Candidates from a set of 11 films with (11-20) faces are calculated one at a time with r2SCAN in the unnamed code, until one shows an electron affinity of 4.52 eV within 0.02 eV. All crystal structures are relaxed beforehand with PBE. The table below lists the band gap of each candidate from earlier calculations.

```
candidate           crystal structure    film  band gap (eV)
Sn4PbTe2S3(11-20)                 R3m   4.3 Å          1.408
CdHgS2(11-20)                    P3m1   8.4 Å          1.639
GaInAs2(11-20)                    R3m   6.3 Å          0.667
LiNbO3(11-20)                     R3c   7.8 Å          3.443
Al2Ga2SbAs3(11-20)                R3m   8.3 Å          1.250
CoAgO2(11-20)                P6_3/mmc   7.2 Å          0.169
In2SbP(11-20)                    P3m1  17.8 Å          0.432
Ga5AsP4(11-20)                    R3m   7.9 Å          1.495
Al2Ga2InSb5(11-20)                R3m   6.7 Å          0.341
AlInO3(11-20)                     R3m   9.8 Å          1.777
NbSiC2(11-20)                    P3m1   4.8 Å          0.440
```

Among films with (11-20) faces, a larger band gap mostly goes with a smaller electron affinity in earlier results. We use this trend to choose the next candidate.

1. Starting with LiNbO3(11-20), we find an electron affinity of 4.08 eV.
2. This is too low, so we turn to a crystal with a smaller band gap: AlInO3(11-20), with 1.777 eV, gives 4.20 eV.
3. Since the result is too low, the next candidate has a smaller band gap. For GaInAs2(11-20) (0.667 eV), we obtain 4.53 eV.

The result identifies this crystal as the one sought.